Out of 10 crystals that contain sulfur, I wanted one whose minimum direct gap came to 2.5 eV within 0.1 eV. I ran rVV10 calculations in the unnamed plane-wave code, one candidate after another. The mean atomic mass of each candidate was already known and is listed below.

| candidate | structure | mean atomic mass (u) |
|---|---|---|
| Pt4SeS3O4 | P3m1 | 85 |
| C4S3Cl4 | P-1 | 26 |
| H12C11S | P-1 | 7 |
| C4S3Br4 | P-1 | 42 |
| InS | R-3m | 73 |
| C4S3F4 | P-1 | 20 |
| Ge2SeS | Amm2 | 64 |
| Sc2Ge2S5 | P-3m1 | 44 |
| ScGeSbS4 | R3m | 53 |
| H15C14SO | P-1 | 7 |

Among crystals that contain sulfur, earlier results showed mean atomic mass and minimum direct gap mostly moving in opposite directions: a higher mean atomic mass usually meant a smaller minimum direct gap. This guided the choice.

First I calculated InS. Its minimum direct gap was 0.3 eV. Since the value was too low, I went for H12C11S, with a lower mean atomic mass of 7 u. It came out at 2.6 eV. The answer was H12C11S, at 2.6 eV against a target of 2.5 eV, found after two runs.